## Search over pressure for the target onset of strong absorption of Ti3Bi4O12 (I4/mmm)

The task is to determine the pressure that brings the onset of strong absorption of Ti3Bi4O12 (I4/mmm) to 3.121 eV within 0.005 eV. All runs use PBEsol in VASP 6.6.1. Only the settings 0, 2.5, 5 and 7.5 GPa can be run.

The search starts at 0 GPa, which gives 3.083 eV. The extreme setting used first gave a value below the target, so the search continues on one side only, with 5 GPa. The result is 3.150 eV. The last two runs, joined by a straight line, give an estimate of about 2.8 GPa. The next run is at 2.5 GPa, the nearest setting available, and gives 3.121 eV. The target of 3.121 eV is met within tolerance, and the search stops here.